Calculations with HSE06 in the unnamed plane-wave code are used to identify the biaxial strain in the (001) plane that brings the band gap of AlIn2BN4 (I-4) to 2.44 eV, within 0.01 eV. The crystal structures used in these calculations had previously been relaxed with PBEsol. The set of permitted settings comprises -2, -1, 0, +1 and +2 % and nothing beyond these.

The starting point is 0 %, which gives 2.54 eV. As the value is too high and the direction of change is not yet known, a second run at −2 % is performed, with a result of 2.70 eV.

According to a linear estimate from the last two runs, the target lies at about +1.2 %. The calculation is carried out at +1 %, the nearest available setting, and produces 2.46 eV. The direction of the last step was correct, but its size was insufficient, so a run at +2 %, beyond the previous setting, follows. It gives 2.40 eV. The search ends without a setting that meets the tolerance. The target of 2.44 eV falls between the values obtained for +1 % and +2 %, two neighbouring settings, and the nearer result is that of +1 %, namely 2.46 eV. Interpolating linearly between them gives an estimate of about +1.3 %.

The following table summarizes all runs in the order in which they were performed.

```
strain (%)  band gap (eV)
0                    2.54
−2                   2.70
1                    2.46
2                    2.40
```